For CoMo (P4/mmm), the thickness of a film with (101) faces that gives a density of states near the Fermi level of 1.237 states/eV per atom within 0.020 states/eV per atom is determined with r2SCAN, using the unnamed plane-wave code. The calculations were performed on structures relaxed in advance with PBEsol. The available settings are limited to 4.3, 8.5, 12.8 and 17 Å.

The initial calculation is performed at 17 Å and yields 0.781 states/eV per atom. The first run was made at one end of the available settings, and its value was too low. Only settings on one side remain, so 12.8 Å was run next. It gave 0.897 states/eV per atom. Since the target was approached but not reached, the next run is made further on, at 4.3 Å, giving 1.230 states/eV per atom. The target of 1.237 states/eV per atom is thereby met within the tolerance. No further runs are needed.